### Searching crystals that contain vanadium for a crystal with a given formation energy

We search 13 crystals that contain vanadium for one with a formation energy of -0.718 eV/atom, within 0.090 eV/atom, and calculate the formation energy with r2SCAN in VASP 6.6.1 for one candidate at a time. The candidates and their mean nearest-neighbour distances, known from earlier calculations, appear in the table.

```
candidate  structure  mean nearest-neighbour distance (Å)
RbLaV2O6       Fm-3m                               2.0884
VInO3            R3c                               2.0185
ZrV3N4         Pm-3m                               2.1312
V4GeSn3           Cm                               2.5638
V2Mn2O7         C2/m                               1.7947
VMoGe4          Cmme                               2.6536
V5SiB2        I4/mcm                               2.1772
HfTaVN3         P3m1                               2.1611
TaVCN          P-6m2                               2.0444
TaV6N7           R-3                               1.9544
V2AlN       P6_3/mmc                               2.1750
VCuO3            R-3                               1.8301
Ta2Nb3VN6         P3                               2.0677
```

Earlier results for crystals that contain vanadium show that those with a larger mean nearest-neighbour distance mostly have a higher formation energy, and this guides the choice.

Our first calculation, for TaV6N7, yields a formation energy of -1.190 eV/atom.

The last value lies below the target, so the next candidate needs a larger mean nearest-neighbour distance. We choose RbLaV2O6 (2.0884 Å), which gives -2.847 eV/atom.

The result for RbLaV2O6 moves away from the target, against the rule of thumb, so mean nearest-neighbour distance does not decide everything. We continue the search. We are below the target and move to a larger mean nearest-neighbour distance: VMoGe4, at 2.6536 Å, yields -0.097 eV/atom.

The linear estimate through the last two points is a mean nearest-neighbour distance of 2.5260 Å. The nearest candidate still open is V4GeSn3, with 2.5638 Å. The result is 0.320 eV/atom.

V4GeSn3 does not follow the rule of thumb: its result moves away from the target. Other factors besides mean nearest-neighbour distance play a part, and we keep searching. To bring the value down, we take V5SiB2, a crystal with a smaller mean nearest-neighbour distance of 2.1772 Å. The result is -0.753 eV/atom.

With -0.753 eV/atom, V5SiB2 reaches the target of -0.718 eV/atom. The search takes five runs.